## Crystals of space group R32 with a desired longitudinal speed of sound

Using SevenNet 0.13.0 with SevenNet-l3i5+D3(BJ), we screen 11 crystals of space group R32 one by one for a longitudinal speed of sound of 6.086 km/s within 0.100 km/s.

Previously calculated volumes per atom of the candidates are given below.

\begin{tabular}{lr}
\hline
candidate & volume per atom (Å³) \\
\hline
ScAlO3 & 10.140 \\
ScIn3O6 & 12.710 \\
YInO3 & 13.880 \\
AlGaO3 & 9.218 \\
Mg2SiCO6 & 10.060 \\
ZnCdC2O6 & 10.645 \\
CdSnO3 & 13.267 \\
Sr2SiCO6 & 15.382 \\
AlInO3 & 10.709 \\
GaInS3 & 20.274 \\
YGaO3 & 12.243 \\
\hline
\end{tabular}

Earlier results show that crystals of space group R32 with a larger volume per atom mostly have a lower longitudinal speed of sound. The selection follows this trend.

ScAlO3 is tried first, with a longitudinal speed of sound of 9.273 km/s. This is too high, so a crystal with a larger volume per atom follows: Sr2SiCO6 (15.382 Å³), giving 5.115 km/s. The linear estimate is a volume per atom of about 14.158 Å³. YInO3, whose volume per atom is 13.880 Å³, comes nearest and gives 6.052 km/s. This crystal is the one sought, and the search ends.